## Screening of crystals of space group P3m1 that contain antimony for a set lattice parameter a

This search looks among 9 crystals of space group P3m1 that contain antimony for a lattice parameter a of 4.5259 Å, within 0.0200 Å, calculating one candidate at a time with LAK in VASP.

The table lists the mean atomic mass of each candidate, which is already known.

| candidate | mean atomic mass (u) |
|---|---|
| AlInSbP | 74 |
| AlBSbP | 48 |
| Al2GaB3Sb6 | 74 |
| AlGa5Sb6 | 92 |
| GaInSb2 | 107 |
| Ga3SbAsP | 73 |
| InBSbP | 70 |
| Al2InSb3 | 89 |
| CdSiSbN | 69 |

Among crystals of space group P3m1 that contain antimony, a higher mean atomic mass has mostly gone with a larger lattice parameter a in earlier results. The search uses this as a guide. For the first candidate, AlBSbP, the result is 3.8027 Å. Since the result is too low, Al2InSb3 is chosen for its higher mean atomic mass (89 u). It gives 4.5301 Å. With the target of 4.5259 Å met within the tolerance, this crystal is the one that was looked for.